### Target density for MgO (rock salt): search over biaxial strain in the (111) plane

The biaxial strain in the (111) plane is sought at which MgO (rock salt) has a density of 3.401 g/cm³, to within 0.010 g/cm³. The density is calculated with LDA using SIESTA 5.4.2. Runs can be performed at 0, +1.5, +3 and +4.5 %, and at no other setting.

A first calculation at 0 % gives 3.650 g/cm³.

It is known that stretching a crystal usually lowers its density. As the value was too high, the search moved to +1.5 %, and the result was 3.562 g/cm³.

The linear estimate from the last two runs is about +4.2 %. The run is made at +4.5 %, the nearest available setting, and gives 3.396 g/cm³.

This lies within the tolerance of the target value, and the search ends here.

Table of all runs, listed in the order in which they were carried out:

| strain (%) | density (g/cm³) |
|---|---|
| 0 | 3.650 |
| 1.5 | 3.562 |
| 4.5 | 3.396 |